Which of the crystals of space group P-6m2 has the wanted Debye temperature

Which of these 10 crystals of space group P-6m2 has a Debye temperature of 441.33 K, within 20.00 K? I answered this with PBEsol calculations in the unnamed code, one candidate after another. From earlier calculations I already have the mean nearest-neighbour distance for every candidate, listed below.

<table>
<tr><th>candidate</th><th>mean nearest-neighbour distance (Å)</th></tr>
<tr><td>RhRu3</td><td>2.622</td></tr>
<tr><td>ZrNbRuC</td><td>2.346</td></tr>
<tr><td>Sr2NiCuP2</td><td>2.566</td></tr>
<tr><td>HfNb2WN4</td><td>2.172</td></tr>
<tr><td>Zr2Ta2VN5</td><td>2.191</td></tr>
<tr><td>TaMo3N4</td><td>2.162</td></tr>
<tr><td>RbKBa6</td><td>4.365</td></tr>
<tr><td>Cr3Ge2</td><td>2.329</td></tr>
<tr><td>NbAlMoC</td><td>2.294</td></tr>
<tr><td>LaPtSb</td><td>2.863</td></tr>
</table>

The choice is guided by earlier results for crystals of space group P-6m2, where a larger mean nearest-neighbour distance has mostly come with a lower Debye temperature.

The first candidate is Zr2Ta2VN5, and its Debye temperature comes out as 640.04 K. To bring the value down I go to a larger mean nearest-neighbour distance: LaPtSb at 2.863 Å gives 203.86 K. Going by a straight line through the last two results, the target lies near a mean nearest-neighbour distance of 2.497 Å. The closest remaining candidate is Sr2NiCuP2, at 2.566 Å, which gives 377.39 K. Drawing a straight line through the two most recent results, the target corresponds to a mean nearest-neighbour distance of roughly 2.457 Å. Of the candidates left, ZrNbRuC (2.346 Å) is nearest, and its result is 436.72 K. This is the crystal I was looking for.